Setting the lattice parameter c of Ba2TiSnO6 (P4/mmm) through the pressure

At what pressure does the lattice parameter c of Ba2TiSnO6 (P4/mmm) reach 8.0518 Å, to within 0.0070 Å? This is answered with a series of PET-MAD-S 1.6 calculations in UPET. The workflow supports runs at the following settings only: 0, 2.5, 5 and 10 GPa.

We start at 0 GPa, which gives 8.0956 Å. At this point the result is too high. It is known that pressure usually shortens the lattice parameters, so the search moves to 2.5 GPa, obtaining 8.0560 Å. The result is close enough to 8.0518 Å, and the search stops here after two runs.